### A search among sheets that contain scandium for a crystal with a given ionisation energy

The task is to find, among 8 sheets that contain scandium, a crystal with an ionisation energy of 5.246 eV to within 0.040 eV. Each candidate is calculated in turn with LDA in CP2K. The mean nearest-neighbour distance of each candidate is known from earlier calculations and is listed in the following table.

| candidate | mean nearest-neighbour distance (Å) |
|---|---|
| ScAlCl6 | 2.33 |
| ScBiTe2Se | 2.85 |
| Sc2Te3 | 2.83 |
| Sc2Se3 | 2.61 |
| ScAgP2S6 | 2.15 |
| Sc2TeSeS | 2.61 |
| ScSbTe3 | 2.88 |
| Sc2SnTe4 | 2.91 |

Among sheets that contain scandium, a larger mean nearest-neighbour distance has mostly gone with a lower ionisation energy in earlier results, which helped direct the search.

The first candidate is ScAlCl6, whose ionisation energy comes out as 8.082 eV. The value exceeds the target, so the next candidate has a larger mean nearest-neighbour distance. This is Sc2SnTe4, with 2.91 Å, and it gives 5.226 eV. This is the crystal that was sought, and the search ends here.